Finding the strain along [11-20] under uniaxial stress that gives GaS (R-3m) a chosen volume per atom

Calculations with r2SCAN+D3(BJ), run in VASP, can tell us at which strain along [11-20] under uniaxial stress the volume per atom of GaS (R-3m) comes to 21.561 Å³, within a tolerance of 0.030 Å³. It helps to keep in mind that the calculations cover just -1.2, 0, +1.2 and +2.4 %, and nothing beyond these settings.

We begin at 0 %, which gives 21.508 Å³. With the current result too low, physics offers a clear hint: stretching a crystal usually gives it more volume. Following that hint, the search moves to +1.2 %, which gives 21.649 Å³. The target of 21.561 Å³ falls in the gap between two neighbouring settings, 0 % and +1.2 %. Both results stay outside the tolerance, so no setting qualifies. The best available is 0 %, giving 21.508 Å³, while a straight-line estimate between the two points to about +0.5 %.